Problem: among 12 crystals that contain aluminium, find one with a band gap within 0.08 eV of 5.51 eV. Method: HSE06+D3(BJ), in VASP, calculating one candidate after another. These calculations start from structures that had already been relaxed with PBE. We already know the mean atomic mass of all candidates:

```json
[
  {"candidate": "AlGaBi2", "structure": "P3m1", "mean atomic mass (u)": 129},
  {"candidate": "Al3Ga3SbAs5", "structure": "P3m1", "mean atomic mass (u)": 66},
  {"candidate": "Al3InSb3As", "structure": "R3m", "mean atomic mass (u)": 79},
  {"candidate": "Al2GaAsP2", "structure": "P3m1", "mean atomic mass (u)": 43},
  {"candidate": "Al2AsP", "structure": "P-4m2", "mean atomic mass (u)": 40},
  {"candidate": "Al2Ga2P3N", "structure": "Cm", "mean atomic mass (u)": 38},
  {"candidate": "AlB2N3", "structure": "Cmc2_1", "mean atomic mass (u)": 15},
  {"candidate": "AlSb3As4", "structure": "Pmm2", "mean atomic mass (u)": 86},
  {"candidate": "AlIn3As3P", "structure": "Pm", "mean atomic mass (u)": 78},
  {"candidate": "AlGa2In9As12", "structure": "Cm", "mean atomic mass (u)": 87},
  {"candidate": "AlIn5P6", "structure": "P3m1", "mean atomic mass (u)": 66},
  {"candidate": "AlInSbAs", "structure": "R3m", "mean atomic mass (u)": 85}
]
```

Earlier calculations on crystals that contain aluminium show that the band gap mostly decreases as the mean atomic mass increases. This rule, which we apply only to crystals that contain aluminium, guides the choice. The first candidate is Al3Ga3SbAs5, and its band gap comes out as 0.50 eV. We are below the target, so we move to AlB2N3, with a lower mean atomic mass of 15 u. Its result is 5.53 eV. This crystal meets the requirement, and we stop here after two runs.